The aim is a volume per atom of 27.47 Å³ for Ge2Sn (C2/m), within 0.04 Å³, by changing the biaxial strain in the (001) plane. Each setting was calculated with GFN1-xTB, using tblite. Keep in mind that we can only run the calculations at 0, +1, +2 and +3 %, so the answer has to be one of those settings.

A first run at 0 % gives 26.65 Å³. The current result is too low, and stretching a crystal usually gives it more volume. Putting those two together, the next setting to try was +1 %. It gave 26.92 Å³. From the last two runs, a linear estimate gives about +3.0 %. Taking the nearest available setting, +3 %, the result is 27.44 Å³. Since this is within the tolerance, the search is finished, with three runs in total.